The question here is at which share of Ge replaced by Si the gap between filled and empty levels of In2Ge2O7 (C2/m) reaches 4.01 eV, within 0.01 eV. I answered it with G0W0@PBEsol calculations in VASP. These values were computed on structures that had already been relaxed with HSE06. I should say that runs are possible at 0, 10, 16.67 and 25 % and at nothing in between.

At 0 %, the first calculation gave 3.72 eV. The first run was at one end of the available settings, and its result came out too low. That leaves only the settings on one side, so the next run used 10 %, which gives 3.86 eV. That step went the right way but not far enough, so the next run was at 16.67 %, further on. It gave 3.95 eV. A linear estimate from the last two runs gives about 21.1 %. The next run was therefore at 25 %, the nearest available setting, with a result of 4.01 eV. That meets the target within the tolerance, so there was no need to go further. In all, the search used four runs.